At which biaxial strain in the (001) plane does the in-plane stress of AlInCu2S4 (I-4) reach −1.55 GPa, within 0.20 GPa? PET-OMat-S calculations in UPET 0.3.1 answer this. The available settings are -2, -1, +1 and +2 %, and no others.

Starting point: +1 %, giving 0.76 GPa. The current result is too high. Because more stretching needs more tensile stress, the step goes to −1 %. It gives −0.81 GPa. From a straight line through the last two points, the target lies at about −1.9 %. At −2 %, the nearest available setting, the run gives −1.63 GPa. At −2 % the result, −1.63 GPa, is close enough to −1.55 GPa. The search took three runs.